The task: find the strain along [0001] under uniaxial stress at which Ge4TeSe3 (R3m) has a density of 5.75 g/cm³, give or take 0.01 g/cm³. Calculations with PBEsol, run in VASP 6.6.1, will answer it. In this tutorial, the only settings we can run are 0, +1.2, +2.4 and +3.6 %.

As a first run, we take 0 %. This gives 5.88 g/cm³.

So far the value is too high. Since stretching a crystal usually lowers its density, the next setting should lie on the side this points to, so we try +1.2 %. It gives 5.84 g/cm³.

Using a straight line through the two latest results, the estimate is about +3.9 %. The closest setting we can use is +3.6 %, and it yields 5.75 g/cm³.

This result is close enough to the target of 5.75 g/cm³, and the search stops here after three runs.